We look for the strain along [100] under uniaxial stress that gives GaIn7Te4Se4 (Pm) a density of 5.511 g/cm³, within 0.005 g/cm³. Each run is an r2SCAN+D3(BJ) calculation in VASP 6.6.1. The available settings are -2, -1, 0, +1 and +2 %. No other values can be used.

At -2 %, the first run gives 5.534 g/cm³. The current value is too high. Because stretching a crystal usually lowers its density, the next setting is 0 %. This run gives 5.485 g/cm³.

A straight line through the last two runs reaches the target at about -1.1 %. The nearest available setting is -1 %. It gives 5.510 g/cm³. This is within the tolerance, so the search ends.